The question is which share of Ge replaced by Si brings the longitudinal speed of sound of Ge (diamond) to 5.1 km/s, with a tolerance of 0.1 km/s. It is answered with PBE calculations in VASP 6.6.1. No runs can be made at settings other than 0, 12.5, 50, 87.5 and 100 %.

At 50 %, the first calculation gives 6.2 km/s.

The result lies above the target. With only one run the trend is unknown, so 12.5 % is tried next and gives 5.1 km/s. The value falls inside the tolerance, which ends the search.